We want the strain along [001] under uniaxial stress at which Li2O (antifluorite) has a volume per atom of 8.58 Å³, give or take 0.02 Å³. To find it we run BLYP calculations with VASP. Keep in mind, though, that runs are possible at 0, +1.5, +3 and +4.5 % and nowhere in between.

The first run is at 0 %, and it comes out at 8.38 Å³. The value so far is too low, and since stretching a crystal usually gives it more volume, the next setting to try is +3 %, which gives 8.59 Å³. That result is within the tolerance, and the search ends. Exactly 8.58 Å³ would come at about +2.86 %, interpolating between the runs.